Calculations with r2SCAN in the unnamed plane-wave code are used to find the isotropic strain at which the volume per atom of ZnBr2 (fluorite) comes to 24.64 Å³, allowing a deviation of 0.20 Å³. Calculations can be performed only at the following settings: -1.16, 0, +0.41, +3.13 and +5.01 %.

The initial run is made at 0 %. It gives 24.97 Å³. The next run uses -1.16 % and gives 24.11 Å³. This setting was chosen because the value so far was too high, and a stretched lattice has more volume per atom. For the neighbouring settings -1.16 % and 0 %, the results lie on either side of the target of 24.64 Å³. Neither is close enough to it. A linear estimate puts the target at about -0.45 %, and the closest of the available settings is 0 %, which gives 24.97 Å³.